We look for the pressure at which ScB2 (P6/mmm) has a volume per atom of 9.46 Å³, within 0.04 Å³. The runs use r2SCAN in VASP. Only the following settings are available for calculation: 0, 5, 10, 15 and 20 GPa.

At 0 GPa, the first run yields 10.10 Å³. The value so far is too high. Since pressure lowers the volume per atom, the next run uses 5 GPa. It gives 9.85 Å³. A line through the last two points meets the target at about 12.8 GPa. The run at 15 GPa, the nearest setting, yields 9.44 Å³. This meets the target 9.46 Å³ within the tolerance. The search ends, having taken three runs.

The complete sequence of runs is given in the following table.

```
pressure (GPa)  volume per atom (Å³)
0                              10.10
5                               9.85
15                              9.44
```